# The density of Sn2Pb2TeSe2S (P4/mmm) as a function of biaxial strain in the (100) plane

We seek the biaxial strain in the (100) plane that brings the density of Sn2Pb2TeSe2S (P4/mmm) to 6.828 g/cm³. The tolerance is 0.010 g/cm³. Calculations use r2SCAN in the unnamed code. Calculations are available only at -0.75, 0, +0.75 and +1.5 %.

The first run, at 0 %, gives 6.901 g/cm³. So far the value is too high. The next setting is +0.75 %, chosen because stretching a crystal usually lowers its density. It gives 6.835 g/cm³. The result lies within the tolerance. The search ends after two runs.